One by one, 12 crystals that contain lead are calculated with B3LYP in VASP, with the goal of finding a band gap of 2.9 eV within 0.1 eV. Before these calculations, the crystal structures had been relaxed with r2SCAN.

The table below lists the mean atomic mass of each candidate, which is already known.

```
candidate                  mean atomic mass (u)
CdPbTe2 (P3m1)                           143.70
HfPbO3 (cubic perovskite)                 86.74
TiPbN2 (P4/nmm)                           70.77
PbTiO3 (cubic perovskite)                 60.61
Sc2NbPb4BiO12 (Pmm2)                      70.63
CdPb3Te4 (Imma)                          155.55
ScNbPb2O6 (P4/mmm)                        64.83
CdPbTe2 (Pmc2_1)                         143.70
SrTi2PbO6 (P4/mmm)                        48.65
TiPbSO2 (P4/mmm)                          63.83
PbZrO3 (cubic perovskite)                 69.28
SnPb4Se2S3 (I4/mmm)                      120.16
```

Earlier results give a useful pointer here: among crystals that contain lead, those with a higher mean atomic mass tend, in most cases, to have a smaller band gap.

1. We begin with PbTiO3, for which the calculation gives 3.1 eV.
2. Being above the target, this result leads us to ScNbPb2O6, which has a higher mean atomic mass of 64.83 u. The calculation returns 2.9 eV.

Since this result falls within the tolerance, this is the crystal that was sought, found after two runs.